## Matching a target elastic constant C44 within crystals of space group F-43m

Sought is a crystal among 15 crystals of space group F-43m whose elastic constant C44 lies within 3.00 GPa of 78.36 GPa. Calculations use EAM in LAMMPS, one candidate after another. Earlier calculations give the following values of mean nearest-neighbour distance for the candidates.

\begin{tabular}{lr}
\hline
candidate & mean nearest-neighbour distance (Å) \\
\hline
TiCu4W & 2.55 \\
CoNi2Pd & 2.52 \\
TiPd5 & 2.72 \\
TiAlPt4 & 2.73 \\
FeCoNi2 & 2.45 \\
TaNiWMo & 2.71 \\
FeNi2Pt & 2.47 \\
NiCu2Ag & 2.60 \\
TiAlCuPt & 2.70 \\
AlCuWMo & 2.73 \\
TiNiWMo & 2.71 \\
AlCu2Mo & 2.64 \\
TiCu4Ag & 2.59 \\
FePd2Pt & 2.62 \\
AlCu2Ag & 2.66 \\
\hline
\end{tabular}

To choose the next candidate, use the trend seen earlier for crystals of space group F-43m: those with a larger mean nearest-neighbour distance mostly have a lower elastic constant C44.

For TiPd5, the first candidate, the calculation gives 53.52 GPa.

That is too low, so a crystal with a smaller mean nearest-neighbour distance comes next: FePd2Pt, with a mean nearest-neighbour distance of 2.62 Å. It gives 64.82 GPa.

The straight line through the last two points meets the target at a mean nearest-neighbour distance near 2.50 Å. The candidate closest to this is CoNi2Pd (2.52 Å): 87.59 GPa.

By a linear estimate from the last two results, the target lies at a mean nearest-neighbour distance near 2.56 Å. Closest among the rest is TiCu4W, at 2.55 Å, which gives 77.88 GPa.

This is the crystal that was looked for, so the search ends here.